Finding a target maximum zone-centre phonon frequency without LO shift among crystals that contain scandium

The task was to find a crystal with a maximum zone-centre phonon frequency without LO shift of 793.5 cm⁻¹, within 20.0 cm⁻¹, among 11 crystals that contain scandium. Calculations used MACE-MPA-0 in MACE, one crystal after another.

Earlier work had computed the volume per atom for all candidates. The values follow.

| candidate | volume per atom (Å³) |
|---|---|
| ScTaB4 (Pmmm) | 9.54 |
| Sc5InN6 (Cmmm) | 11.70 |
| ScAlBi2O6 (Imm2) | 13.17 |
| ScAl4Ga3N8 (Cm) | 11.51 |
| ScAl2BiO6 (R32) | 10.47 |
| LaSc3B (Pm-3m) | 22.62 |
| Sc2AlCo (P4/mmm) | 17.18 |
| ScRu2BiO6 (R3) | 12.33 |
| MgSc4CdO8 (F-43m) | 12.79 |
| Sc2GeSe4 (I-4m2) | 23.95 |
| ScTaGe2O6 (Amm2) | 13.88 |

For crystals that contain scandium, earlier data linked volume per atom and maximum zone-centre phonon frequency without LO shift. A larger volume per atom mostly came with a lower maximum zone-centre phonon frequency without LO shift. That guided which candidate we tried.

First came ScAl4Ga3N8. Its maximum zone-centre phonon frequency without LO shift was 760.9 cm⁻¹. Below the target. A crystal with a smaller volume per atom was needed. We took ScAl2BiO6 (10.47 Å³), which gave 731.6 cm⁻¹. The result for ScAl2BiO6 moved away from the target. This went against the rule of thumb. So volume per atom was not all that counted. The search went on. With the result below the target, the search moved to ScTaB4, whose volume per atom is smaller at 9.54 Å³, and obtained 804.5 cm⁻¹. That result lay within the tolerance. This was the crystal looked for, found after three runs.